## Screening crystals that contain cobalt for a given formation energy

This brief looks among 10 crystals that contain cobalt for one with a formation energy of 0.0970 eV/atom, with a tolerance of 0.0200 eV/atom. Runs use PBEsol in Quantum ESPRESSO, one candidate at a time.

The table shows the mean atomic mass, which is known for all candidates.

```
candidate,structure,mean atomic mass (u)
CoIr,C2/m,125.58
Co3IrRu,I4mm,94.02
CoNiSiGe,P2_1/m,54.59
CoNiIrSi6,P3m1,53.15
MgCo3O4,C2/m,33.14
Al3CoAg,P3m1,49.55
Co3Ir,P-6m2,92.25
MnFeCo2,Imm2,57.16
Fe4Co3Pt,P4/mmm,74.41
AlCoNi,P3m1,48.20
```

Within crystals that contain cobalt, earlier results link a higher mean atomic mass to a higher formation energy in most cases. I let this steer the search. Starting with Al3CoAg, I obtain −0.2905 eV/atom. The result is below the target. Next is Fe4Co3Pt, whose mean atomic mass is higher at 74.41 u. It gives −0.0617 eV/atom. A linear estimate places the target at about 91.65 u in mean atomic mass. Among the remaining crystals, Co3Ir (92.25 u) is nearest. Its result is 0.0747 eV/atom. A straight line through the last two results puts the target at a mean atomic mass of about 95.17 u. Of those left, Co3IrRu comes nearest (94.02 u), and it gives 0.0941 eV/atom. This is the crystal I was looking for, so the search ends here.